So here's the problem: for HfPtGe (half-Heusler), what strain along [001] under uniaxial stress gives a volume per atom of 18.942 Å³, to within 0.005 Å³? We'll work it out with PET-MAD-S 1.6+D3(BJ) calculations in UPET 0.3.1. Runs exist for 0, +0.8, +1.6 and +2.4 %. Those are the only settings we can pick from.

At +2.4 %, the first calculation comes out at 18.976 Å³.

The value so far is too high. We know that stretching a crystal usually gives it more volume, so the next setting should lie on the side that corrects this. That points to +1.6 %, which gives 18.943 Å³.

That is within the tolerance, so the search ends here, after two runs.